# Selecting from crystals of three elements by formation energy

The question here is which of 12 crystals of three elements has a formation energy of −2.6117 eV/atom, within 0.1000 eV/atom. The formation energy is calculated for one candidate at a time with TM in VASP. The table below lists the mean nearest-neighbour distance of each candidate, as known from earlier calculations.

| candidate | structure | mean nearest-neighbour distance (Å) |
|---|---|---|
| CaReF6 | R-3m | 2.040 |
| NbPtMo2 | P4/mmm | 2.758 |
| Ti2N2O | I4/mmm | 1.897 |
| Cu2PbO2 | I4_1/amd | 1.980 |
| ZnPb3Te4 | P-43m | 2.831 |
| TiTaSi | P4/nmm | 2.597 |
| Cu3PSe4 | P-43m | 2.339 |
| ScTaN2 | P6_3/mmc | 2.208 |
| MgVO3 | Cmcm | 1.835 |
| Cr3W2N5 | P-6m2 | 2.079 |
| Sn4TeSe3 | Cmmm | 2.987 |
| VMoN2 | P-6m2 | 2.106 |

In earlier results for crystals of three elements, crystals whose mean nearest-neighbour distance is larger mostly have a formation energy that is higher, which serves as a guide for the selection. Starting the search, TiTaSi is calculated first and gives −0.5895 eV/atom. Since the result lies above the target, a crystal with a smaller mean nearest-neighbour distance is taken next: MgVO3, at 1.835 Å, which gives −2.5881 eV/atom. The result matches the target of −2.6117 eV/atom within the tolerance, so the search stops with this crystal.